For MgO (rock salt), the share of Mg replaced by Cd giving a lattice parameter a of 4.562 Å within 0.030 Å is located with MACE-MPA-0 calculations in MACE 0.3.16. The accessible settings are limited to 0, 25, 50, 75 and 100 %.

The first run, at 0 %, gives 4.256 Å.

The first run, at the limit of the available settings, gave too low a value. Only the settings on one side are left, and 50 % is tried next: 4.578 Å.

This is within tolerance: 50 % gives 4.578 Å, found in two runs.

By interpolation, the value would be exactly 4.562 Å at about 47.5 %.